## Finding the pressure at which HfTiO4 (P2_1/m) reaches a set lattice parameter c

The lattice parameter c of HfTiO4 (P2_1/m) should reach 7.418 Å within 0.001 Å. The pressure is varied to find the point. Method: PBE, program: VASP. The available settings are 0, 1.5, 3 and 6 GPa. No others can be run.

At 0 GPa, the first calculation gives 7.443 Å. The result is too high. From physics, pressure usually shortens the lattice parameters. That points to 3 GPa as the next setting. 3 GPa gives 7.434 Å. The change was in the right direction. A further step to 6 GPa gives 7.418 Å. This is within the tolerance. The search ends here.